This part of the data set asks at which strain along [0001] under uniaxial stress the volume per atom of NbCo6Mo (P-6m2) reaches 11.737 Å³, within 0.010 Å³. The answer comes from calculations with PET-OMat-S in UPET 0.3.1. Calculations exist at -2.25, -1.5, -0.75 and 0 %. Settings in between were not run.

A first run is made at 0 %. It gives 11.757 Å³. The current value is too high, and stretching a crystal usually gives it more volume. The search therefore moves to -1.5 %, which gives 11.660 Å³. Since the results at -1.5 % and 0 % lie on either side of the target, a run is made at -0.75 % in between. The result is 11.708 Å³. The results for -0.75 % and 0 % bracket the target of 11.737 Å³. These are neighbouring settings, and neither gives a result inside the tolerance. The best available is 0 %, which gives 11.757 Å³. Drawing a straight line between the two results, the target would be reached at about -0.31 %.